Using PBE+D3(BJ) in VASP, the electron affinity of 9 single layers that contain carbon is calculated one candidate at a time until one lies within 0.100 eV of 1.203 eV.

For each candidate, the band gap from earlier calculations is given in the table.

```json
[
  {"candidate": "Ge2CO2", "band gap (eV)": 1.71},
  {"candidate": "GeSn3C4", "band gap (eV)": 1.13},
  {"candidate": "Ge3SnC4", "band gap (eV)": 1.93},
  {"candidate": "MnC2O6", "band gap (eV)": 1.71},
  {"candidate": "GeSnC2", "band gap (eV)": 1.49},
  {"candidate": "GeC", "band gap (eV)": 2.10},
  {"candidate": "SnC", "band gap (eV)": 0.92},
  {"candidate": "HC", "band gap (eV)": 3.44},
  {"candidate": "Ti2CO2", "band gap (eV)": 1.11}
]
```

Earlier results for single layers that contain carbon show that those with a larger band gap mostly have a smaller electron affinity. This trend guides the choice of candidates.

We start with MnC2O6, which gives 6.732 eV. Above the target, the search moves to a larger band gap and takes HC (3.44 eV). This gives 1.269 eV. This result lies within the tolerance, so this crystal is the one looked for.